To identify, among 10 crystals of four elements, a crystal with a volume per atom of 11.1 Å³ to within 0.6 Å³, PBEsol calculations in VASP 6.6.1 are carried out for one candidate after another. The table below gives the mean atomic mass of each candidate, which is known in advance.

```
candidate   structure  mean atomic mass (u)
Si2GeSnO8        C2/m                  31.3
Mg5Hg2TeS6        R3m                  60.2
Al2Ga2SiO8         Cm                  26.9
La2LuTaO7        Cmmm                  67.8
CdSn3TeS3        Pmm2                  86.5
Ga2In3AsP4        R3m                  68.3
Ba2VCrO6       P4/mmm                  47.4
ScAl2BiO6         R32                  40.4
Al3In3AsP5       P3m1                  54.6
La2CoP2Se       P-6m2                  79.6
```

The choice is guided by earlier results for crystals of four elements, in which the volume per atom is mostly larger where the mean atomic mass is higher.

The first candidate is Al3In3AsP5, whose volume per atom comes out at 23.2 Å³. As the result exceeds the target, the next candidate should have a lower mean atomic mass. Si2GeSnO8, with 31.3 u, yields 9.3 Å³. A linear estimate places the target at a mean atomic mass of about 34.3 u, and the remaining candidate nearest to it is ScAl2BiO6, whose mean atomic mass is 40.4 u. Its result is 10.1 Å³. The two most recent results, taken as lying on a straight line, indicate a mean atomic mass of approximately 51.8 u. Ba2VCrO6, with 47.4 u, is closest to this and yields 12.0 Å³. With four runs completed, the search has to be left unresolved. Its guiding rule and the results to date would place the mean atomic mass of the wanted crystal between 40.4 u and 47.4 u, a window that none of the candidates not yet tried occupies. The nearest approach was Ba2VCrO6's 12.0 Å³.